Selecting from crystals that contain selenium by density

Which of 17 crystals that contain selenium reaches a density of 3.159 g/cm³, within 0.200 g/cm³? We answer this with r2SCAN in VASP, calculating one candidate at a time. Each candidate comes with a known mean atomic mass, listed below.

| candidate | structure | mean atomic mass (u) |
|---|---|---|
| Pb5Te2Se3 | R-3m | 152.81 |
| Al2TeSe4 | I4/m | 71.06 |
| ZnCdSeS | Pmm2 | 72.21 |
| ZrHfSe4 | P2_1/m | 97.60 |
| CdCu2GeSe4 | I-4 | 78.50 |
| CsNaSe | half-Heusler | 78.29 |
| MgSn2Se2S | P-3m1 | 75.29 |
| BeCdSe2 | P-4m2 | 69.84 |
| Pb4TeSe2S | I4/mmm | 143.30 |
| ZrWSe4 | Pc | 98.49 |
| In2CuAgTe2Se2 | C2 | 101.77 |
| Pb4Te3Se | C2/m | 161.32 |
| Cd6HgTe6Se | Cm | 122.83 |
| MnCdSe2 | P-3m1 | 81.32 |
| Mg4Se3S | P3m1 | 45.77 |
| Y4P2Se3 | P-6m2 | 72.72 |
| HfSe2 | P2_1/c | 112.14 |

For crystals that contain selenium, earlier results link a higher mean atomic mass to a higher density in most cases, and the choice of the next candidate follows this trend.

1. The search begins with ZnCdSeS, which gives 5.005 g/cm³.
2. Since the value is too high, we move to a lower mean atomic mass and calculate Mg4Se3S (45.77 u), which yields 3.011 g/cm³.

With this result inside the tolerance, the search is complete.